The task is to find out at which pressure the lattice parameter a of Co2NiSi6 (Immm) equals 3.69 Å, within 0.01 Å, using calculations with PBE in SIESTA. The available settings are 0, 5, 10, 15 and 20 GPa, and runs can only be done at these values.

At 0 GPa, the first calculation gives 3.81 Å. Our result is too high, so we need to move the setting. We know that pressure usually shortens the lattice parameters. That points us to 10 GPa, which gives 3.75 Å. With a straight line through the two latest results, we expect the target near 20.0 GPa. The nearest setting we have is 20 GPa, and there we get 3.69 Å. That is close enough to the target of 3.69 Å, so the search stops here after three runs.